Screening crystals of space group P-42m for a target volume per atom

This search covers 17 crystals of space group P-42m. The target is a volume per atom of 31.9 Å³, with a tolerance of 0.9 Å³, and I calculate the candidates singly with PBEsol in GPAW. For every candidate I already have the mean atomic mass, given in this table.

```json
[
  {"candidate": "Cu3AsSe2S2", "mean atomic mass (u)": 61},
  {"candidate": "ZrHf3S8", "mean atomic mass (u)": 74},
  {"candidate": "Mg3Cd3Sb4", "mean atomic mass (u)": 90},
  {"candidate": "ZrHf3O8", "mean atomic mass (u)": 63},
  {"candidate": "Li2HgI4", "mean atomic mass (u)": 103},
  {"candidate": "Si5GeSn2", "mean atomic mass (u)": 56},
  {"candidate": "Ga5CuSe8", "mean atomic mass (u)": 75},
  {"candidate": "Zr3HfO8", "mean atomic mass (u)": 48},
  {"candidate": "ZnCdHg2Te4", "mean atomic mass (u)": 136},
  {"candidate": "InAuO", "mean atomic mass (u)": 109},
  {"candidate": "AlGaIn2Sb4", "mean atomic mass (u)": 102},
  {"candidate": "Zr2HfTiSe8", "mean atomic mass (u)": 87},
  {"candidate": "ZrHf2TiO8", "mean atomic mass (u)": 52},
  {"candidate": "Mn3ZnF8", "mean atomic mass (u)": 32},
  {"candidate": "ZrHf3Se8", "mean atomic mass (u)": 105},
  {"candidate": "TaCu2AgSe4", "mean atomic mass (u)": 91},
  {"candidate": "Si6SnC", "mean atomic mass (u)": 37}
]
```

Earlier results for crystals of space group P-42m indicate that the volume per atom tends to be larger when the mean atomic mass is higher, so I chose candidates with this in mind.

I started with Li2HgI4. Its volume per atom comes out as 35.6 Å³. Since the result is too high, I moved to Mg3Cd3Sb4, whose mean atomic mass is lower at 90 u. The result is 29.1 Å³. Drawing a straight line through the two latest results suggests a mean atomic mass of roughly 96 u. The closest remaining crystal is TaCu2AgSe4, at 91 u, which yields 24.0 Å³. The result for TaCu2AgSe4 moved away from the target, against the rule of thumb, so the mean atomic mass is not all that counts. I continue the search. Since the result is too low, I moved to AlGaIn2Sb4, whose mean atomic mass is higher at 102 u. The result is 31.4 Å³. This crystal is the one that matches the target of 31.9 Å³, so the search is complete.